## Co2NiSi6 (I4/mmm): thickness of a film with (101) faces required for a specified density of states near the Fermi level

For Co2NiSi6 (I4/mmm), the thickness of a film with (101) faces is varied until the density of states near the Fermi level reaches 0.455 states/eV per atom within 0.007 states/eV per atom. All runs use PBE in VASP 6.6.1. Calculations can be performed at 3.7, 7.4, 11.1 and 14.8 Å only.

The initial run is made at 3.7 Å and gives 0.480 states/eV per atom. With the first run at an end of the range and its value too high, only one direction is left to explore. The workflow continues with 11.1 Å: 0.384 states/eV per atom.

Since the runs at 3.7 Å and 11.1 Å bracket the target, the next run is placed at 7.4 Å. The result is 0.458 states/eV per atom. The target of 0.455 states/eV per atom is met within the tolerance after three runs.